This search looks for the share of In replaced by Al that gives In2O3 (R-3c) a lattice parameter a of 5.280 Å, within 0.040 Å. All runs use LDA in VASP 6.6.1. Only a fixed set of settings is available for runs, namely 0, 25, 50, 75 and 100 %.

Starting at 50 %, we get 5.110 Å. The value is too low, but one run does not show the direction. We try 75 % next and get 4.927 Å.

A linear estimate based on the last two runs lands at about 27 %. The run at the nearest setting, 25 %, gives 5.294 Å. The target of 5.280 Å is met within the tolerance, and the search ends here.